## Screening crystals that contain oxygen by density

Which of 12 crystals that contain oxygen has a density of 4.327 g/cm³, within 0.200 g/cm³? I calculate the density with MACE-MPA-0 in MACE, one candidate at a time.

The following list shows the mean atomic mass of all candidates, which is available before the search begins.

| candidate | mean atomic mass (u) |
|---|---|
| InAu7O4 (C2/m) | 130 |
| MnNi6O8 (Fm-3m) | 36 |
| ZrHfTiO6 (Imm2) | 46 |
| Hf2WSiO8 (I-4m2) | 58 |
| LiCu3O8 (Amm2) | 27 |
| Mg2ZnCdCu2O6 (Cm) | 37 |
| InAg3O2 (R-3m) | 78 |
| HfSiO4 (Pmmm) | 45 |
| LaNiO3 (R-3c) | 49 |
| SbBrO2 (P4/mmm) | 58 |
| BaZrB2O6 (R-3) | 35 |
| SnPbBiSbCl2O4 (Amm2) | 79 |

For crystals that contain oxygen, earlier results suggest that the density is mostly higher where the mean atomic mass is higher. I let this guide the search. I start with LaNiO3, whose density comes out as 6.867 g/cm³. To bring the value down, I go to a crystal with a lower mean atomic mass: LiCu3O8 (27 u). It gives 3.951 g/cm³. Fitting a straight line through the two latest results, I estimate a mean atomic mass of about 30 u. No remaining crystal is closer than BaZrB2O6, with 35 u, which gives 4.198 g/cm³. So this is the crystal the search was after, and I stop here.